Here we look for a biaxial strain in the (001) plane that brings the Poisson's ratio of GaP (zinc blende) to 0.264. The tolerance is 0.002. The runs use PBEsol in Quantum ESPRESSO 7.5. The calculations can be done at -2.4, -1.2, 0, +1.2 and +2.4 %. No other settings are available.

First run: at 0 %, we get 0.242. This is below the target. One point alone shows no direction, so we add a run at +1.2 %. It gives 0.232. A straight line through the last two points meets the target at roughly -2.6 %. So we try -2.4 % next. The result is 0.265. This is close enough to the target of 0.264, and we stop after three runs.

Here are all the runs from above, in the order in which they were done.

```
strain (%)  Poisson's ratio
0                     0.242
1.2                   0.232
-2.4                  0.265
```